This search finds the biaxial strain in the (0001) plane that brings the volume per atom of GaCuO2 (P6_3/mmc) to 11.010 Å³, with a tolerance of 0.030 Å³. All runs were done with PET-OMAD-S+D3(BJ) in UPET. Only the settings 0, +1, +2 and +3 % can be used here, so any value in between has to be judged from these runs.

Run 1 is at 0 % and yields 10.687 Å³. The current value is too low, and stretching a crystal usually gives it more volume. This points to +2 % as the next setting. The run gives 11.026 Å³. This falls inside the tolerance, so no further runs are needed. In total the search took two runs. An interpolation between the runs places an exact 11.010 Å³ at about +1.91 %.